Among 10 films with (010) faces, I looked for an ionisation energy of 4.7 eV to within 0.1 eV, calculating one candidate at a time with r2SCAN in VASP.

Before choosing, it helps to look at the band gap of the candidates, which earlier calculations have already supplied. The table below gathers them.

```json
[
  {"candidate": "GaAlSb2(010)", "crystal structure": "Pmc2_1", "film": "22.5 Å", "band gap (eV)": 0.787},
  {"candidate": "MgZn2O3(010)", "crystal structure": "Imm2", "film": "14.5 Å", "band gap (eV)": 2.100},
  {"candidate": "Cd2Hg3Te3Se2(010)", "crystal structure": "Cm", "film": "4.6 Å", "band gap (eV)": 1.784},
  {"candidate": "Al2InSb2As(010)", "crystal structure": "Cm", "film": "6.6 Å", "band gap (eV)": 0.441},
  {"candidate": "ScInN2(010)", "crystal structure": "Pmc2_1", "film": "6.1 Å", "band gap (eV)": 1.518},
  {"candidate": "SiSn(010)", "crystal structure": "Imm2", "film": "11.1 Å, H-capped", "band gap (eV)": 0.932},
  {"candidate": "Ga6As5P(010)", "crystal structure": "Cm", "film": "11.9 Å", "band gap (eV)": 1.222},
  {"candidate": "MgCd2S3(010)", "crystal structure": "Imm2", "film": "6.1 Å", "band gap (eV)": 2.654},
  {"candidate": "Al2Se3(010)", "crystal structure": "Cc", "film": "10.0 Å", "band gap (eV)": 2.278},
  {"candidate": "CsO(010)", "crystal structure": "Immm", "film": "12.7 Å", "band gap (eV)": 1.629}
]
```

Among films with (010) faces, earlier results suggest that a larger band gap mostly goes with a higher ionisation energy. That gave me a way to choose. I started with MgZn2O3(010), which gives 6.3 eV. The result is above the target, so I picked Ga6As5P(010), whose band gap is smaller at 1.222 eV. It gives 5.2 eV. The linear estimate from the last two results is a band gap of about 0.823 eV. GaAlSb2(010), with 0.787 eV, is nearest among those left and gives 4.8 eV. That value is what I was looking for, so the search ends with this crystal.